### The density of Mg2Sn (antifluorite) as a function of biaxial strain in the (001) plane

My aim in this section is to find the biaxial strain in the (001) plane at which Mg2Sn (antifluorite) attains a density of 3.46 g/cm³, to within 0.01 g/cm³. The calculations were done with PET-MAD-S 1.6, using UPET. The available data are limited to the settings -1.5, 0, +1.5 and +3 %.

At 0 %, the starting point, the result is 3.61 g/cm³. It is known that stretching a crystal usually lowers its density. With the current value too high, this points me towards +1.5 %, where the result is 3.54 g/cm³. Drawing a straight line through the two most recent points, I expect the target at about +3.2 %. The nearest setting I can use is +3 %, giving 3.47 g/cm³. This lies within the tolerance of the target, so I end the search here, after three runs.